Selection of crystals of space group P-3m1 that contain silicon by Young's modulus

The search looked for a Young's modulus of 253.71 GPa, within 9.00 GPa, among 13 crystals of space group P-3m1 that contain silicon. Each candidate was calculated in turn in UPET at the PET-OMat-S level.

Below, each candidate is listed with its formation energy, taken from earlier calculations.

```
candidate   formation energy (eV/atom)
Ni7IrSi4                        -0.496
Ti5TaSi2C4                      -0.847
Hf5TaSi2C4                      -0.858
Mn2CoNiSi2                      -0.443
Ba2EuSi6                        -0.391
Ta4V6SiPb                       -0.081
YNbBe2Si2                       -0.568
SrSi2Sn2                        -0.129
YCd2Si2                         -0.183
Zr5TaSi2C4                      -0.826
NbAlSiC                         -0.003
Ni3PdSi2                        -0.501
Co2PdSi6                        -0.379
```

For crystals of space group P-3m1 that contain silicon, earlier results indicated that the Young's modulus was mostly lower where the formation energy was higher. This rule guided the search.

The calculation for Ni3PdSi2, the starting candidate, gave 165.24 GPa. A candidate with a lower formation energy was needed because the result was too low. Zr5TaSi2C4, with -0.826 eV/atom, gave 265.28 GPa. Too high. The search moved to a higher formation energy and chose YNbBe2Si2, at -0.568 eV/atom, which gave 255.06 GPa. This crystal matched the target of 253.71 GPa, and the search was ended after three runs.